The aim is a minimum direct gap of 1.4 eV, within 0.1 eV, among 8 crystals that contain aluminium. Each candidate gets its own HSE03 calculation in VASP. No relaxation was part of these runs. The structures had already been relaxed with PBEsol.

For guidance, the table gives the known mean atomic mass of every candidate.

```
candidate    structure  mean atomic mass (u)
Al3BAs4           Amm2                 48.93
Al2Ga3InSb6       P31m                 92.38
GaAlAs2           P3m1                 61.64
Al2In3P5         I-4m2                 55.33
AlGaIn2Sb4        P3m1                101.67
YScAl2N4          Pmmm                 30.48
ScAlGa2N4        P-4m2                 33.43
GaAlAs2          P-4m2                 61.64
```

Within crystals that contain aluminium, earlier results mostly pair a higher mean atomic mass with a smaller minimum direct gap. The selection follows this. First candidate: ScAlGa2N4, with a minimum direct gap of 3.6 eV. The result lies above the target, so the search moves to a higher mean atomic mass. Al2Ga3InSb6, at 92.38 u, gives 0.5 eV. With the value too low, GaAlAs2 (P3m1) comes next for its lower mean atomic mass of 61.64 u, and it gives 1.4 eV. This is the crystal we were looking for, so the search stops here.